### Matching a required surface energy within films with (001) faces

Sought: one of 9 films with (001) faces with a surface energy of 1.769 J/m², within 0.060 J/m². Candidates are calculated one at a time with PBEsol in VASP. For each candidate, the mean nearest-neighbour distance from earlier calculations is:

\begin{tabular}{lrrr}
\hline
candidate & crystal structure & film & mean nearest-neighbour distance (Å) \\
\hline
MnAlGe(001) & P4/nmm & 11.7 Å & 2.5519 \\
Al2CoPt(001) & P2\_1 & 4.7 Å & 2.4019 \\
Ni3Bi4(001) & C2/m & 10.9 Å & 2.6004 \\
ScInO3(001) & C2/m & 13.1 Å & 2.0774 \\
Ag2Au3(001) & Immm & 14.3 Å & 2.8211 \\
GeSn3(001) & C2/c & 7.9 Å & 2.8875 \\
EuTe(001) & rock salt & 6.4 Å & 3.1711 \\
Ti2O3(001) & Pnma & 8.1 Å & 1.9553 \\
Ti2C(001) & Fd-3m & 8.6 Å & 2.0684 \\
\hline
\end{tabular}

The choice is guided by earlier results for films with (001) faces: a larger mean nearest-neighbour distance usually comes with a lower surface energy.

1. Starting with EuTe(001) gives a surface energy of 0.403 J/m².
2. The result lies below the target, so MnAlGe(001) is tried next, as its mean nearest-neighbour distance is smaller (2.5519 Å). It gives 1.477 J/m².
3. Drawing a straight line through the two most recent results points to a mean nearest-neighbour distance of roughly 2.3836 Å. Among the candidates left, Al2CoPt(001) lies closest, at 2.4019 Å, and its calculation returned 1.966 J/m².

The search found no match. By the results and the search rule, the wanted crystal should have a mean nearest-neighbour distance from 2.4019 Å to 2.5519 Å, and no untried candidate lies in that range. The closest result was 1.966 J/m², for Al2CoPt(001).